For HfSnSe2S2 (C2), we search for the share of S replaced by Te that gives a lattice parameter a of 8.5750 Å, with a tolerance of 0.0300 Å. The calculations use r2SCAN in VASP 6.6.1. The settings we are able to run are 0, 25, 50, 75 and 100 %, and no others.

The first run, at 75 %, gives 8.8475 Å. The value is above the target, but from a single run we cannot tell the direction. A second run at 25 % gives 8.5621 Å.

With 8.5621 Å at 25 %, we are within tolerance, so the search ends here after two runs. Between the runs, an interpolation puts exactly 8.5750 Å at roughly 27.3 %.